This search goes through 11 crystals that contain yttrium for a volume per atom of 10.479 Å³, within 0.400 Å³. PET-OMAD-S calculations in UPET 0.3.1 treat one candidate at a time. The mean atomic mass of each candidate is already known:

| candidate | structure | mean atomic mass (u) |
|---|---|---|
| YAsO4 | I4_1/a | 38 |
| YScIn2N4 | Cm | 52 |
| YSc2Ga3N6 | C2/m | 39 |
| YSc2InN4 | Cccm | 44 |
| Y2Sc4AlGaN8 | Cmmm | 35 |
| YNbO4 | I4_1/a | 41 |
| LaYAl2O6 | Imm2 | 38 |
| LuYNi2Sb2 | P-4m2 | 104 |
| YScAl2N4 | C2/m | 30 |
| YGaGe | P-62m | 77 |
| YAlGaN3 | P2_1 | 38 |

For crystals that contain yttrium, earlier results link a higher mean atomic mass to a larger volume per atom in most cases, which helps pick the next candidate.

Starting with YAsO4 gives 11.674 Å³. The result exceeds the target, so a crystal with a lower mean atomic mass follows. YScAl2N4, with 30 u, gives 10.544 Å³. This is the crystal that was looked for, so the search ends.